Finding the share of Al replaced by Ga that gives LiAlS2 (P-4m2) a wanted density

At which share of Al replaced by Ga does the density of LiAlS2 (P-4m2) reach 2.5 g/cm³, within 0.1 g/cm³? We answer this with PBE+D3(BJ) calculations in the unnamed code. Keep in mind that runs can be done at 0, 33.3, 66.7 and 100 % and nowhere in between.

At 0 %, the first result is 2.2 g/cm³. The first result, taken at an end of the range, was too low. That leaves settings on one side only, so we go on with 66.7 %, which yields 2.8 g/cm³. Draw a straight line through the last two results: it hits the target near 33 %. The nearest setting we can use is 33.3 %, and it gives 2.5 g/cm³. This meets the target within the tolerance, and the search ends.

For reference, the table gives every run in the order in which it was done.

| share replaced (%) | density (g/cm³) |
|---|---|
| 0 | 2.2 |
| 66.7 | 2.8 |
| 33.3 | 2.5 |